My aim was a crystal with a band gap of 0.29 eV, within 0.07 eV, chosen from 10 crystals of space group R3m. I calculated each candidate's band gap in turn with LDA in VASP.

Before choosing, it helps to look at the formation energy of the candidates, which earlier calculations have already supplied. The table below gathers them.

```
candidate    formation energy (eV/atom)
MgZn4SeS4                         -0.96
MgHgTe2                           -0.48
PdPtSe2                           -0.27
ZrSnPb2O6                         -2.31
HgZnTe2                           -0.24
AlGa4In3Sb8                       -0.08
Si4GePbN8                         -0.64
MgGa5P4                           -0.22
GaCuO2                            -1.34
Sn4Se3S5                          -0.43
```

In earlier results for crystals of space group R3m, a higher formation energy is mostly paired with a smaller band gap. I used that pattern to decide which candidate to try. The search opens with MgGa5P4, whose band gap turns out to be 0.00 eV. The result is below the target, so I picked Sn4Se3S5, whose formation energy is lower at -0.43 eV/atom. It gives 0.36 eV. This crystal fits the target of 0.29 eV, and I stopped there after two runs.